Crystals of space group P3m1: search by density

The task is to find, among 13 crystals of space group P3m1, one with a density within 0.100 g/cm³ of 3.391 g/cm³. Each candidate requires a separate PBE calculation in VASP.

For every candidate the mean atomic mass is available in advance:

\begin{tabular}{lr}
\hline
candidate & mean atomic mass (u) \\
\hline
Al2InSb3 & 89.0 \\
ZnBe3Se4 & 51.0 \\
Ba2Mo2Te & 118.8 \\
BaTlN & 118.6 \\
GaInPdSe2 & 89.8 \\
Ho4S & 138.4 \\
Ga3SbP2 & 65.5 \\
GaAsSe3 & 76.3 \\
Tl2Se & 162.6 \\
CaGaSiH & 34.7 \\
AlGa2P3 & 43.2 \\
Cd7S & 102.4 \\
CaGaSnSb & 87.6 \\
\hline
\end{tabular}

Among crystals of space group P3m1, a higher mean atomic mass has in earlier results mostly gone with a higher density. The choice of candidates follows this rule. Run 1: Ho4S, 6.016 g/cm³. The result exceeds the target. The next candidate has a lower mean atomic mass: ZnBe3Se4 (51.0 u), giving 4.479 g/cm³. Too high. Next: CaGaSiH, with a lower mean atomic mass (34.7 u). Result: 3.341 g/cm³. This crystal is the one sought, and the search ends after three runs.